The question was which of 11 crystals of space group P-4m2 had a minimum direct gap of 0.495 eV, within 0.100 eV. We calculated the minimum direct gap one candidate at a time, with SCAN in VASP. The table below gave the mean atomic mass of each candidate, known before the search started.

| candidate | mean atomic mass (u) |
|---|---|
| AlGaIn2As4 | 78.25 |
| AlIn5P6 | 65.58 |
| Ga3InP4 | 55.99 |
| GaInP2 | 61.62 |
| ZrHfO4 | 55.62 |
| Si2GeSn | 61.88 |
| Al2SbAs | 62.66 |
| GaBP2 | 35.62 |
| ZrHfSe4 | 97.60 |
| Al3InSb4 | 85.35 |
| GaAl3N4 | 25.84 |

Earlier results for crystals of space group P-4m2 showed that those with a higher mean atomic mass mostly had a smaller minimum direct gap. We used that to guide the choice.

Our first calculation was for Ga3InP4 and gave a minimum direct gap of 1.668 eV. To bring the value down, the next pick had a higher mean atomic mass. It was AlGaIn2As4, whose mean atomic mass was 78.25 u, and the result was 0.579 eV. So this was the crystal we had been looking for.